The question here is at which share of Sb replaced by P the bulk modulus of GaIn3Sb4 (Amm2) comes within 1 GPa of 70 GPa. I answered it with PBEsol calculations in VASP 6.6.1. Only the settings 0, 25, 50, 75 and 100 % are open to calculation here.

A first calculation at 50 % gives 54 GPa. Too low, but from one run alone I could not tell which way to move. A second run at 75 % gives 63 GPa.

The linear estimate from the last two runs is about 94 %. I used 100 %, the nearest setting available, and it gives 70 GPa. This is within the tolerance, so I ended the search here.